For GaInAsP (P3m1), the mean nearest-neighbour distance should come to 2.436 Å, within 0.001 Å. Calculations with PET-MAD-S 1.6 in UPET determine the strain along [0001] under uniaxial stress needed. Calculations are available only at the following settings: -3, -2, -1 and 0 %.

The search begins at 0 %, with a result of 2.461 Å. The value so far is too high. Since stretching a crystal usually moves its atoms apart, the next run moves to -1 %, which gives 2.452 Å. The last two runs, joined by a straight line, point to about -2.8 %. The run at -3 %, the nearest setting, gives 2.436 Å. Here the result meets the tolerance, and the search ends.